**A screen of crystals that contain aluminium by minimum direct gap**

This part of the data set asks which of 13 crystals that contain aluminium has a minimum direct gap of 3.63 eV, within 0.10 eV. The minimum direct gap is calculated for one candidate at a time with PBE in SIESTA. The crystal structures had been relaxed with PBEsol before these calculations were made. Each candidate's mean atomic mass was available from the start and is listed below.

```
candidate	structure	mean atomic mass (u)
AlGa4Sb5	R3m	91.47
ScAl6GaN8	C2/m	24.29
YSc2AlN4	P2/m	32.73
LiLu4AlSe8	F-43m	97.54
ScAl4GaN6	Cm	25.55
Al2InAs2P	P3m1	58.27
MgAl2Se2S2	I4_1md	42.90
AlGa2In3N6	P31m	49.58
YAlInN3	Imm2	45.45
ScAlO3	P3m1	23.99
LaAlO3	Imma	42.78
YAlN2	P-6m2	35.98
YScAl2O6	R32	28.38
```

Within crystals that contain aluminium, previous results show an opposite trend between the two properties: as the mean atomic mass increases, the minimum direct gap mostly decreases. The next candidate is chosen with this in mind.

YAlInN3 is calculated first, with a result of 1.36 eV. The last result is too low, so a crystal with a lower mean atomic mass is next: ScAlO3, whose mean atomic mass is 23.99 u. It gives 3.57 eV. It matches the target of 3.63 eV, so the search ends here.